### Adjusting biaxial strain in the (001) plane to obtain a given volume per atom for NbCrO4 (I-4m2)

I want to find the biaxial strain in the (001) plane at which NbCrO4 (I-4m2) has a volume per atom of 12.39 Å³, within 0.02 Å³. For this, I run r2SCAN calculations in VASP 6.6.1. I can run the calculations only at the following settings: 0, +1, +2 and +3 %.

The first run, at 0 %, gives 11.99 Å³. The result so far is too low. Since stretching a crystal usually gives it more volume, I move to +2 %, which gives 12.24 Å³.

Drawing a straight line through the last two runs puts the target at roughly +3.2 %. I take +3 %, the nearest available, and get 12.38 Å³. The result lies within the tolerance. I end the search after three runs.

The table below lists all runs described above, in the order in which I made them.

| strain (%) | volume per atom (Å³) |
|---|---|
| 0 | 11.99 |
| 2 | 12.24 |
| 3 | 12.38 |